Using LAMMPS 22 Jul 2025 with Stillinger-Weber, we change the biaxial strain in the (001) plane for ZnTe (zinc blende) until its mean nearest-neighbour distance lies within 0.0020 Å of 2.6669 Å. Runs can be done only at -1.5, 0, +1.5 and +3 %.

A first calculation at 0 % yields 2.6418 Å.

So far the result is too low, and stretching a crystal usually moves its atoms apart. The search therefore moves to +3 % and obtains 2.6670 Å. That meets the target 2.6669 Å within the tolerance. Search complete after two runs.